# Setting the biaxial strain in the (0001) plane to get the target minimum direct gap for ScAlGa2O6 (R3)

My goal was a minimum direct gap of 3.954 eV for ScAlGa2O6 (R3), within 0.050 eV, by adjusting the biaxial strain in the (0001) plane. I did the calculations in CP2K at the PBE level. The settings available to me are -3, -1.5, 0, +1.5 and +3 %, and nothing in between.

I began with 0 %, which gave 3.742 eV. Since the value was too low and one run says nothing about the direction, I checked +1.5 % too and found 3.400 eV. Following a straight line through the last two results, I expected the target near -0.9 %. So I tried -1.5 %, the nearest setting, and got 3.919 eV. Close enough to the target, so I stopped here.